## Which of the films with (110) faces that contain antimony reaches a given surface energy

The runs below search 12 films with (110) faces that contain antimony for one whose surface energy is 0.44 J/m², allowing 0.03 J/m² either way. Each run covers one candidate and uses PET-OMAD-S in UPET 0.3.1. Listed below is the mean nearest-neighbour distance for each candidate, known from calculations carried out earlier.

| candidate | crystal structure | film | mean nearest-neighbour distance (Å) |
|---|---|---|---|
| ZnSnSb2(110) | I-42d | 6.7 Å | 2.6644 |
| TaMo2SbN2(110) | P4mm | 4.4 Å | 2.0329 |
| GaSb(110) | zinc blende | 8.6 Å | 2.6387 |
| AlSb(110) | zinc blende | 6.6 Å | 2.6559 |
| Sb4Te3Se3(110) | P-1 | 7.0 Å | 2.7011 |
| AlGaInSb2P(110) | C222_1 | 17.2 Å | 2.5563 |
| In2SbAs(110) | I-42d | 6.7 Å | 2.6771 |
| MgPtSb(110) | half-Heusler | 9.0 Å | 2.6326 |
| BSb(110) | zinc blende | 9.2 Å | 2.2222 |
| Ba2AgSb(110) | Heusler | 8.7 Å | 3.4721 |
| YPtSb(110) | half-Heusler | 6.9 Å | 2.7358 |
| InSb(110) | zinc blende | 6.9 Å | 2.8195 |

Among films with (110) faces that contain antimony, earlier results suggest that the surface energy mostly falls as the mean nearest-neighbour distance rises. The search uses this to choose the next candidate.

First, AlSb(110) is calculated. Its surface energy is 0.62 J/m². That is above the target. The next candidate therefore has a larger mean nearest-neighbour distance: YPtSb(110), at 2.7358 Å, which gives 1.29 J/m². Contrary to the rule of thumb, YPtSb(110) moved the result away from the target. The mean nearest-neighbour distance alone does not decide the outcome, and the search goes on. To bring the result down, the search picks a crystal with a larger mean nearest-neighbour distance: Ba2AgSb(110) (3.4721 Å). It gives 0.43 J/m². With this result the search is complete. It took three runs in total.